### Progress on finding a wanted minimum direct gap among crystals of 5 elements

Our aim is a crystal with a minimum direct gap of 1.739 eV, within 0.100 eV, among 12 crystals of 5 elements. We calculate candidates one after the other with PBEsol in VASP.

The candidates and their formation energies, known from earlier calculations, appear in the table.

| candidate | structure | formation energy (eV/atom) |
|---|---|---|
| SiGeSnPbO8 | Imm2 | -1.699 |
| K4AgAuSbP | Cm | -0.411 |
| Mg2Cd2SiGeO8 | Imm2 | -2.073 |
| CsCaHfNbO6 | F-43m | -2.897 |
| ScAlGaInN4 | P2/m | -0.787 |
| Al2GaInBP5 | R3m | -0.231 |
| CsCdHCO3 | P-6m2 | -1.140 |
| LaY3Si6N8O6 | Cm | -2.226 |
| AlGaIn2As2P2 | Fmm2 | -0.292 |
| Ag2SiSnCO7 | P2_1/m | -1.469 |
| LiCdAgSiSe4 | I-4 | -0.559 |
| Rb2BaMgP2O8 | P-3m1 | -2.620 |

For crystals of 5 elements, earlier results show that the minimum direct gap mostly falls as the formation energy rises, with a higher formation energy giving a smaller minimum direct gap. This steers the search.

The search begins with AlGaIn2As2P2. Its minimum direct gap is 0.683 eV.

The result is too low, so we move to a crystal with a lower formation energy: ScAlGaInN4, with -0.787 eV/atom. It gives 1.081 eV.

The linear estimate through the last two points is a formation energy of -1.605 eV/atom. The nearest candidate still open is SiGeSnPbO8, with -1.699 eV/atom. The result is 0.458 eV.

For SiGeSnPbO8, the value moves the wrong way despite its formation energy. So formation energy is not the only factor, and the search continues. To bring the value up, we take Rb2BaMgP2O8, a crystal with a lower formation energy of -2.620 eV/atom. The result is 5.430 eV.

By linear estimate from the last two results, the target lies near a formation energy of -1.936 eV/atom. The closest remaining candidate, Mg2Cd2SiGeO8 at -2.073 eV/atom, gives 1.713 eV.

This crystal is the one the search looks for, so it ends here.